This entry searches 8 crystals of space group Fdd2 for one with a mean nearest-neighbour distance of 2.6880 Å, allowing 0.0200 Å. I calculate candidates in turn with PET-MAD-S 1.6, using UPET. The candidates and their known mean atomic masses are:

| candidate | mean atomic mass (u) |
|---|---|
| HfP2S6 | 48.1 |
| TiAlAs | 49.9 |
| Ag2O3 | 52.7 |
| HfSiGe | 93.1 |
| ZrP2S6 | 38.4 |
| In2O3 | 55.5 |
| TiP2S6 | 33.6 |
| NaBiS2 | 74.0 |

Earlier results for crystals of space group Fdd2 show that those with a higher mean atomic mass mostly have a larger mean nearest-neighbour distance. This guides the choice of the next candidate.

The first candidate is ZrP2S6, and its mean nearest-neighbour distance comes out as 2.0833 Å. Since the value is too low, a higher mean atomic mass is needed. NaBiS2 has 74.0 u and gives 2.7019 Å. So this is the crystal that fits the target of 2.6880 Å. The search ends after two runs.